At which biaxial strain in the (100) plane does the in-plane stress of GaInSbP (Pmm2) come to -0.99 GPa, within 0.20 GPa? Calculations with SevenNet-0 in SevenNet are used to answer this. The available settings were limited to -2.4, -1.2, +1.2 and +2.4 %.

The first run, at +1.2 %, gives 0.85 GPa.

So far the result is too high, and because more stretching needs more tensile stress, the search moves to -1.2 %. There the calculation gives -0.90 GPa.

Here the target of -0.99 GPa is met within the tolerance, after two runs in total.